The aim is to find the share of Pd replaced by Au at which the volume per atom of Pd (fcc) reaches 17.917 Å³, within 0.100 Å³. Calculations with PBE in VASP 6.6.1 are used to answer this. Calculations are available only at the settings 0, 25, 50, 75 and 100 %.

The search begins at 0 %, where the result is 15.294 Å³. The result of the first run, made at an end of the range, is too low. Only settings on one side are left, and 50 % comes next, giving 16.563 Å³. The value moved toward the target without reaching it. Continuing in the same direction, a run at 75 % gives 17.230 Å³. Since the previous step was in the right direction but too short, the search goes further, to 100 %, where the result is 17.972 Å³. The result falls within the tolerance, which ends the search after four runs.